Of 10 crystals that contain gallium, the aim was to identify one with a band gap of 3.0 eV, to within 0.1 eV. The band gap was obtained with PBEsol in FLEUR, candidate by candidate. These calculations were based on structures that had earlier been relaxed with HSE06. The following table lists the known mean atomic mass of each candidate.

```
candidate           mean atomic mass (u)
ZnGa2SiAs4 (I-42m)                 66.57
GaBN2 (P-4m2)                      27.14
ScGa3N4 (P-43m)                    38.77
GaWBiO6 (P312)                     62.06
GaCuS2 (R-3m)                      49.35
ZnAlGaSiAs4 (I-4)                  61.23
GaAl3N4 (Amm2)                     25.84
NaGaTe2 (I-42d)                    86.98
AlGaTeS2 (Imm2)                    57.69
Al3GaP4 (Amm2)                     34.32
```

Earlier results for crystals that contain gallium showed that those with a higher mean atomic mass mostly had a smaller band gap, and this guided the choice of candidates.

Starting with ScGa3N4, the band gap was found to be 2.3 eV. This was too low, so a crystal with a lower mean atomic mass was tried next: GaAl3N4, with a mean atomic mass of 25.84 u. It gave 3.2 eV. Based on a linear estimate from the last two results, the target corresponded to a mean atomic mass of about 28.71 u. Next came GaBN2, the nearest remaining candidate (27.14 u), which gave 3.0 eV. With this result the crystal being looked for had been found, after three runs.